# Finding the biaxial strain in the (001) plane that gives BaFeCoAs2 (I-4m2) a target density

The task is to find the biaxial strain in the (001) plane at which BaFeCoAs2 (I-4m2) has a density of 6.668 g/cm³, to within 0.010 g/cm³. The calculations use PBE in VASP 6.6.1. Only -2, -1, 0, +1 and +2 % can be chosen as settings for a run.

We start at 0 % and obtain 6.726 g/cm³. So far the result is too high. We know that stretching a crystal usually lowers its density, and this tells us which side to move to. The next setting is +2 %, and it gives 6.602 g/cm³.

A straight line through the last two runs reaches the target at about +0.9 %. The nearest setting available is +1 %, and it gives 6.665 g/cm³. This is close enough to 6.668 g/cm³, so the search is complete after three runs.